# Tuning the density of Ba2HfSe2S2 (I4/mmm) by biaxial strain in the (001) plane

I ask at which biaxial strain in the (001) plane the density of Ba2HfSe2S2 (I4/mmm) reaches 5.573 g/cm³, within 0.010 g/cm³, and answer it with rVV10+SOC calculations in the unnamed code. I can only run calculations at the following settings: -1.2, 0, +1.2 and +2.4 %.

The run at 0 % comes first and gives 5.477 g/cm³.

Because stretching a crystal usually lowers its density, a value that is too low tells me which side to search. I choose -1.2 % and obtain 5.575 g/cm³.

This is within the tolerance, so I stop here.

If I interpolate between the runs, exactly 5.573 g/cm³ falls at roughly -1.18 %.